Searching among crystals that contain aluminium for a prescribed effective electron mass

We search 11 crystals that contain aluminium for one with an effective electron mass of 0.544 mₑ to within 0.020 mₑ, computing each candidate in turn with r2SCAN+D4 in VASP 6.6.1.

The table lists the minimum direct gap for every candidate, taken from previous calculations.

```
candidate                  minimum direct gap (eV)
Al5SbAs5P (Cm)                                1.00
AlSe (C2/m)                                   2.55
LaAlO3 (cubic perovskite)                     4.15
Al2AsP (R3m)                                  2.61
LaAlO3 (Imma)                                 4.32
AlInAsP (Pmm2)                                1.63
Al2Ga3N5 (R3m)                                2.85
Al2GaInSb4 (P-4m2)                            0.89
Al4CO4 (Cmc2_1)                               4.54
Al2SbAs (P3m1)                                0.79
Al2Ga3As5 (R3m)                               1.40
```

Among crystals that contain aluminium, previous calculations indicate that those with a larger minimum direct gap tend to have a larger effective electron mass. The search uses this trend.

Starting with AlInAsP, we obtain an effective electron mass of 0.302 mₑ.

This is too low, so a crystal with a larger minimum direct gap follows: LaAlO3 (Imma), with 4.32 eV. It gives 0.610 mₑ.

A straight line through the last two results puts the target at a minimum direct gap of about 3.74 eV. Of the remaining candidates, LaAlO3 (cubic perovskite) comes nearest (4.15 eV) and gives 0.540 mₑ.

After three runs, this crystal is identified as the one sought.